Of 11 crystals of two elements, one is sought whose maximum zone-centre phonon frequency without LO shift comes to 113.08 cm⁻¹, within 7.00 cm⁻¹. Each candidate is calculated in turn with PET-OMAD-S in UPET 0.3.1.

Each candidate's mean nearest-neighbour distance, as found in earlier calculations, appears in the table below.

```
candidate,structure,mean nearest-neighbour distance (Å)
ZrIr2,cubic Laves,2.7463
BaSe3,P-42_1m,2.6350
TaV4,C2/m,2.5338
KN3,P4/mmm,1.6196
NbAs,I4_1md,2.6041
Ti5Nb,Pmm2,2.6783
AlNi,P2_13,2.3924
TiW,CsCl type,2.7204
SrCd,CsCl type,3.4353
TaW3,Cmmm,2.7296
TiGe,zinc blende,2.4978
```

For crystals of two elements, earlier results link a larger mean nearest-neighbour distance to a lower maximum zone-centre phonon frequency without LO shift in most cases. The choice of the next candidate follows this trend.

First comes AlNi. Its maximum zone-centre phonon frequency without LO shift is 388.33 cm⁻¹. Too high, so the search moves to a larger mean nearest-neighbour distance. The choice is NbAs, with 2.6041 Å, which gives 271.46 cm⁻¹. A linear estimate from the last two results points to a mean nearest-neighbour distance of about 2.8910 Å. The closest remaining candidate is ZrIr2, at 2.7463 Å, which gives 265.09 cm⁻¹. Since the value lies above the target, SrCd is chosen next for its larger mean nearest-neighbour distance of 3.4353 Å. It yields 108.22 cm⁻¹. Its result meets the target of 113.08 cm⁻¹ within the tolerance, and the search among the crystals ends.